Which of the crystals of space group P-6m2 has the wanted elastic constant C11

Which of 15 crystals of space group P-6m2 has an elastic constant C11 of 402.4 GPa, within 10.0 GPa? We calculate the elastic constant C11 with rVV10 in the unnamed plane-wave code, one candidate at a time. Earlier calculations provide the following values of the volume per atom for the candidates.

```
candidate   volume per atom (Å³)
NbMoS4                    19.289
InBPN                     18.212
WMoTe2Se2                 23.852
TaWS4                     19.309
NbWTe4                    27.369
TaMoS4                    19.307
WMoS4                     18.570
GaTlSeS                   27.163
B2PN                      12.727
ReSeS                     19.769
WMoSe4                    21.357
TiMo3S8                   18.780
AlN                       12.867
Ti3WTe8                   28.061
NbFeTe2Se2                23.922
```

Among crystals of space group P-6m2, a larger volume per atom mostly goes with a lower elastic constant C11, as earlier results show. The search uses this to choose its candidates. We begin with ReSeS and obtain 42.3 GPa. The value falls short, so the search moves to a smaller volume per atom. B2PN, at 12.727 Å³, returns 408.7 GPa. That matches the target of 402.4 GPa, and the search stops after two runs.